## Finding the shear strain between [001] and [100] that gives GaIn2As3 (Imm2) a chosen mean nearest-neighbour distance

This section searches for the shear strain between [001] and [100] that gives GaIn2As3 (Imm2) a mean nearest-neighbour distance of 2.5514 Å, within 0.0008 Å, using PET-OMat-S in UPET. The available settings are 0, +2.25, +4.5 and +6.75 %. Calculations at any other setting cannot be requested.

The search begins with a run at +4.5 %, which gives 2.5460 Å. That falls short of the target. To learn which way to move, we run a second calculation at +2.25 % and obtain 2.5513 Å. The result is within the tolerance, which ends the search.